At what strain along [001] under uniaxial stress does MgZnW2O8 (P2) reach a volume per atom of 10.679 Å³, to within 0.009 Å³? Calculations with PET-OMAD-S+D3(BJ) in UPET can settle this. Only the following settings are available for the runs: -2.4, -1.2, 0, +1.2 and +2.4 %.

The first run, at +2.4 %, gives 10.857 Å³. The value so far is too high. Since stretching a crystal usually gives it more volume, the next setting to try is +1.2 %, and that gives 10.808 Å³. A linear estimate from the last two runs says about -2.0 %. So the next run is at -2.4 %, the nearest available, giving 10.673 Å³. That is within the tolerance, so the search stops here.